## Setting the volume per atom of CaC2 (I4/mmm) through the pressure

Search over pressure for CaC2 (I4/mmm), target volume per atom 16.142 Å³ within 0.300 Å³, using RPBE in GPAW. The settings are limited to 0, 5, 10, 15 and 20 GPa.

Run 1, at 0 GPa, gives 16.905 Å³.

The result so far is too high, and pressure lowers the volume per atom. 5 GPa is therefore next and gives 15.487 Å³. No setting meets the target. The target of 16.142 Å³ lies between the results for 0 GPa and 5 GPa, but neither is within tolerance. Closest is 5 GPa, with 15.487 Å³. A straight line between the two results reaches the target at about 2.7 GPa.